Runs with PBE+D3(BJ) in GPAW are used to find the strain along [010] under uniaxial stress at which ZrPtS4 (P2/m) reaches a mean nearest-neighbour distance of 2.458 Å. A deviation of up to 0.001 Å is accepted. The runs are limited to -1.5, 0, +1.5 and +3 %.

A run at 0 % comes first. It gives 2.451 Å. The current value is too low. The next setting follows from physics, because stretching a crystal usually moves its atoms apart. We choose +1.5 %. It yields 2.454 Å.

A straight line through the two latest points suggests +3.5 %. Running at +3 %, as close as the settings allow, gives 2.458 Å. The tolerance is met, so the search ends. It took three runs in total.

The table below lists all runs in the order they were made.

\begin{tabular}{lr}
\hline
strain (\%) & mean nearest-neighbour distance (Å) \\
\hline
0 & 2.451 \\
1.5 & 2.454 \\
3 & 2.458 \\
\hline
\end{tabular}